## The Debye temperature across crystals of space group P4/mmm: finding a match to a target

We have 11 crystals of space group P4/mmm and want one with a Debye temperature of 206.88 K, give or take 20.00 K. The Debye temperature is obtained from PET-OMat-S calculations in UPET, for one candidate after another. We already have the mean atomic mass for all candidates. These values are listed here.

```json
[
  {"candidate": "TiVC2", "mean atomic mass (u)": 30.7},
  {"candidate": "Li5MgP", "mean atomic mass (u)": 12.9},
  {"candidate": "ZnNi", "mean atomic mass (u)": 62.0},
  {"candidate": "LiPSe2", "mean atomic mass (u)": 49.0},
  {"candidate": "K2TiWO6", "mean atomic mass (u)": 40.6},
  {"candidate": "HfTi3Nb2N6", "mean atomic mass (u)": 49.3},
  {"candidate": "In4CoPd", "mean atomic mass (u)": 104.1},
  {"candidate": "Mg2CoAg", "mean atomic mass (u)": 53.9},
  {"candidate": "HfVCN", "mean atomic mass (u)": 63.9},
  {"candidate": "InCu2Au", "mean atomic mass (u)": 109.7},
  {"candidate": "Ga3Co2Ir", "mean atomic mass (u)": 86.5}
]
```

We choose with a rule drawn from earlier results for crystals of space group P4/mmm: a higher mean atomic mass mostly means a lower Debye temperature.

We start with Ga3Co2Ir, whose Debye temperature comes out as 354.66 K.

The result lies above the target. We therefore move to In4CoPd, with a higher mean atomic mass of 104.1 u, and obtain 188.17 K.

That matches 206.88 K within the tolerance, so this crystal is the one sought, found after two runs.